Which share of Cu replaced by Au gives Cu5AgSn2 (Amm2) a lattice parameter c of 9.851 Å, to within 0.020 Å? This is determined by calculations with PET-OMat-S in UPET 0.3.1. Only the settings 0, 5, 10 and 20 % are available for runs.

At 20 %, the result is 10.125 Å.
Too high at the extreme setting, so the next run moves inward. At 5 % the result is 9.846 Å.
This matches the target within tolerance. Two runs in total.
Exactly 9.851 Å corresponds to roughly 5.27 %, interpolated between the runs.